This search covers 14 mercury-doped crystals and looks for a change in volume per atom of 0.955 % within 0.100 %, using PBE as implemented in the unnamed plane-wave code for one candidate after another.

Earlier calculations give the distance to the site's neighbours for each candidate, as listed below.

| candidate | crystal structure | defect | mean distance to neighbours (Å) |
|---|---|---|---|
| Ga2MoO6 | P4_2/mnm | Hg-doped, cell of 36 atoms | 2.23 |
| AlAgSe2 | I2_12_12_1 | Hg-doped, −1.5% biaxial strain in the (100) plane, cell of 32 atoms | 2.82 |
| In4Sb3As | P-43m | Hg-doped, cell of 32 atoms | 2.80 |
| AlGaIn2Sb4 | Cm | Hg-doped, cell of 32 atoms | 2.82 |
| AlGaIn2N4 | I-4 | Hg-doped, cell of 32 atoms | 2.26 |
| AlGaCu2O4 | P-3m1 | Hg-doped, cell of 32 atoms | 2.18 |
| LaYAl2O6 | Imm2 | Hg-doped, cell of 40 atoms | 2.20 |
| Al7As5P2 | R3m | Hg-doped, cell of 56 atoms | 2.63 |
| ZrHfAl4C5 | R3m | Hg-doped, cell of 33 atoms | 2.27 |
| LiTaO3 | R3c | Hg-doped, cell of 70 atoms | 2.59 |
| In5As3P2 | Imm2 | Hg-doped, cell of 30 atoms | 2.64 |
| InFe2Co4Sb | R-3m | Hg-doped, cell of 32 atoms | 2.78 |
| Al2Os | I4/mmm | Hg-doped, −1.6% biaxial strain in the (001) plane, cell of 48 atoms | 2.86 |
| Al3InO6 | R3 | Hg-doped, cell of 40 atoms | 2.26 |

Among mercury-doped crystals, a larger distance to the site's neighbours mostly goes with a smaller change in volume per atom, according to earlier results. This tells us where to look first. We begin with Hg-doped LiTaO3 and obtain 2.646 %. That is too high, so next we take a crystal with a larger distance to the site's neighbours: Hg-doped Al2Os, whose distance to the site's neighbours is 2.86 Å. It gives 0.908 %. This is close enough to the target of 0.955 %, and the search ends with this crystal after two runs.